The question is at which share of Ba replaced by Sr the lattice parameter c of Ba6GaBiO2 (P4/mmm) reaches 10.935 Å, within 0.003 Å. We answer it with PBE calculations in the unnamed code. The settings we can actually compute are 0, 16.7, 50, 83.3 and 100 %, and no others.

The first calculation is at 83.3 %, and it gives 10.599 Å.

That is too low. One run does not tell us which way to go, so we try 50 % next and get 10.639 Å.

We moved toward the target but not far enough. The next run, at 16.7 %, gives 10.934 Å.

That is within the tolerance, so the search stops here.